**Density of Pt7Si4 (Imm2) as a function of pressure**

The runs below seek the pressure at which Pt7Si4 (Imm2) has a density of 14.84 g/cm³, within 0.03 g/cm³. All of them were carried out with optB88-vdW in SIESTA. The settings available for runs are 0, 2, 4 and 8 GPa, and each run uses exactly one of them.

At 0 GPa, the starting point, the calculation yields 14.55 g/cm³. The value so far was too low, and since pressure raises the density, the search moved to 4 GPa, which gave 14.84 g/cm³. This is within the tolerance of the target, so the search ended here after two runs.